Search for Hf2TiVN4 (P4mm): at what pressure is the volume per atom equal to 10.591 Å³, within 0.020 Å³? Each run is a CHGNet 0.3.0 calculation in the chgnet package. Runs are available only at 0, 2, 4 and 8 GPa.

The first run is at 4 GPa. It gives 10.401 Å³. The value so far is too low. Since pressure lowers the volume per atom, the next setting is 2 GPa. It gives 10.490 Å³. The last two runs, joined by a straight line, point to about -0.3 GPa. The closest available setting is 0 GPa, which gives 10.597 Å³. That is close enough to 10.591 Å³. Search done after three runs.